Which share of Si replaced by Ge gives HfSiS (P4/nmm) a Poisson's ratio of 0.2608, within 0.0010? Calculations with PET-OMAD-S, carried out in UPET, settle this. Runs can be carried out at 0, 25, 50, 75 and 100 %, and at no other setting.

The search begins at 50 %, which yields 0.2503.
The target lies above this value. A second run at 100 % is needed to see which way the value moves. It returns 0.2602.
This result is within the tolerance. No further run is needed.